Calculations with PBE in CP2K are used to determine the strain along [010] under uniaxial stress at which Si3GeO8 (Cmmm) has a band gap of 3.633 eV, to within 0.010 eV. No settings other than -2.25, -1.5, -0.75 and 0 % were considered in the runs.

A first calculation at 0 % gives a value of 3.420 eV. With the extreme setting already giving too low a value, the search can only proceed in one direction. The next run therefore uses -1.5 %, and the value it gives is 3.560 eV. A linear estimate from the last two results places the target near -2.28 %. We therefore run at -2.25 %, the closest available setting, and obtain 3.634 eV. That result is close enough to the target, so no further runs are needed. In total the search took three runs.

All runs mentioned in this section appear in the table below, listed chronologically.

```
strain (%)  band gap (eV)
0                   3.420
-1.5                3.560
-2.25               3.634
```